Matching a required band gap within crystals of space group I4_1/amd

Among 11 crystals of space group I4_1/amd, we look for one whose band gap equals 1.67 eV within 0.20 eV. FLEUR calculates the band gap at the PBE level for one candidate at a time. A prior PBEsol relaxation fixes the structures used here. Below, the table shows the mean atomic mass already available for all candidates.

\begin{tabular}{lr}
\hline
candidate & mean atomic mass (u) \\
\hline
HfO2 & 70.2 \\
ScInN2 & 46.9 \\
Ge & 72.6 \\
GeO2 & 34.9 \\
SiO2 & 20.0 \\
LaSi2 & 65.0 \\
SnO2 & 50.2 \\
TiAg & 77.9 \\
HgCl & 118.0 \\
YInN2 & 57.9 \\
ScAlAs2 & 55.4 \\
\hline
\end{tabular}

For crystals of space group I4_1/amd, earlier results link a higher mean atomic mass to a smaller band gap in most cases, and the search follows this trend.

First, SiO2 yields 6.10 eV. Too high. The next choice is Ge, with a higher mean atomic mass of 72.6 u, and it returns 0.00 eV. A straight line through the last two results puts the target at a mean atomic mass of about 58.2 u. The closest remaining candidate is YInN2, at 57.9 u, and it gives 1.33 eV. The straight line through the two latest results hits the target near a mean atomic mass of 54.1 u. ScAlAs2, at 55.4 u, is the nearest remaining choice and returns 0.00 eV. Against expectation, ScAlAs2 shifts the result away from the target. We conclude that mean atomic mass alone does not control it and continue. To raise the value, we pick a crystal with a lower mean atomic mass, ScInN2 at 46.9 u. It gives 1.57 eV. This crystal fits the target of 1.67 eV, and the search stops here.